This section seeks the strain along [0001] under uniaxial stress at which NbCo6Mo (P-6m2) attains a mean nearest-neighbour distance of 2.484 Å, to within 0.001 Å, using PET-OMat-S as implemented in UPET. Calculations are available only at -2.25, -1.5, -0.75 and 0 %, so the answer can be given only in terms of these settings.

The search begins at 0 %, where the calculation yields 2.496 Å. The present value is too high. Given that stretching a crystal usually moves its atoms apart, the appropriate step is towards −0.75 %, and the run at that setting returned 2.490 Å. Drawing a straight line through the two most recent runs places the target at roughly −1.50 %, so the next run is made at the nearest available setting, −1.5 %, and gives 2.484 Å. With this value inside the tolerance, the search is complete, having taken three runs in total.

For reference, the table that follows lists every run discussed so far, arranged in the sequence in which it was performed.

```
strain (%)  mean nearest-neighbour distance (Å)
0                                         2.496
−0.75                                     2.490
−1.5                                      2.484
```